**Picking a crystal by its effective hole mass among crystals that contain tellurium**

We search 13 crystals that contain tellurium for an effective hole mass of 0.149 mₑ, within 0.010 mₑ, calculating one candidate after another with LDA in VASP 6.6.1.

The table shows the band gap of every candidate, taken from earlier calculations.

```
candidate     structure  band gap (eV)
Zn4TeSe2S          Amm2          0.562
Mg2Zn3Te4Se        Imm2          1.353
ZrHf3Te2S2O4         P1          1.587
ZnCd3Te2Se2        Cmm2          0.447
Zn5Te4S             R3m          0.455
Al2CdTe4            I-4          1.597
MgCd2HgTe4           Pm          0.485
Zn2Cd4Te4SeS         C2          0.527
Mg3TeS2            P3m1          1.203
NaLiZn3Te4        P-43m          1.034
Al2TeSe             R3m          0.826
AlGeTe3           P-31m          0.770
YBiTeO2            I4mm          0.919
```

We can use what is known for crystals that contain tellurium. In earlier results, those with a larger band gap mostly had a larger effective hole mass, so that is how we pick. The first candidate is AlGeTe3, and its effective hole mass comes out as 0.274 mₑ. Too high, which points to a smaller band gap. ZnCd3Te2Se2, at 0.447 eV, gives 0.129 mₑ. Fit a straight line to the last two results and the target falls at a band gap of roughly 0.492 eV. We take MgCd2HgTe4, with 0.485 eV, and get 0.133 mₑ. Since that is too low, we choose Zn2Cd4Te4SeS, with a larger band gap of 0.527 eV, and obtain 0.142 mₑ. So this crystal is the one we were looking for.